This memo covers a search through 10 crystals of space group P3m1 for a minimum direct gap of 3.7 eV, with a tolerance of 0.1 eV. I run SCAN+rVV10 calculations in VASP 6.6.1 on one candidate at a time. The table below lists the formation energy of each candidate from earlier calculations.

| candidate | formation energy (eV/atom) |
|---|---|
| HgSnS2 | -0.3349 |
| MgHfN2 | -1.6840 |
| AlGaTlP3 | -0.2852 |
| HfZnN2 | -1.2572 |
| HgPtS2 | -0.4064 |
| Al2GaInN4 | -0.9847 |
| AlGeP | -0.4281 |
| AlGaBP3 | -0.3216 |
| AlGaIn4N6 | -0.3953 |
| Sn4TeS7 | -0.4305 |

Earlier results for crystals of space group P3m1 show that those with a higher formation energy mostly have a smaller minimum direct gap. This relation guides the choice among the candidates.

I began with HfZnN2. Its minimum direct gap comes out as 3.0 eV. Since the result is below the target, I picked a crystal with a lower formation energy: MgHfN2, at -1.6840 eV/atom. It gives 3.7 eV. This is the crystal I was looking for, so the search ends here.